The task is to find the biaxial strain in the (001) plane that gives CeCo2Si2 (I4/mmm) a density of 7.01 g/cm³ within 0.01 g/cm³. Each run is a PET-OMat-S calculation in UPET 0.3.1. Runs are restricted to the following settings: -2, -1, 0, +1 and +2 %.

At 0 %, the first calculation gives 6.87 g/cm³.

So far the value is too low. The next setting follows from the fact that stretching a crystal usually lowers its density, which points to -2 %. Its result is 7.01 g/cm³.

That result is within the tolerance of the target, which ends the search.